Which biaxial strain in the (0001) plane gives ScGe2SbTe5 (P3m1) the density we want?

The task is to find the biaxial strain in the (0001) plane at which ScGe2SbTe5 (P3m1) has a density of 6.186 g/cm³, within 0.010 g/cm³, using LDA calculations in SIESTA 5.4.2. The search is confined to 0, +1, +2 and +3 %, as these are the only settings at which runs can be made.

Starting at 0 %, the calculation gives 6.256 g/cm³. It is well established that stretching a crystal usually lowers its density. Given that the current value is too high, +1 % is the natural next choice, and it yields 6.185 g/cm³. That meets the target within the tolerance, so no further runs are needed.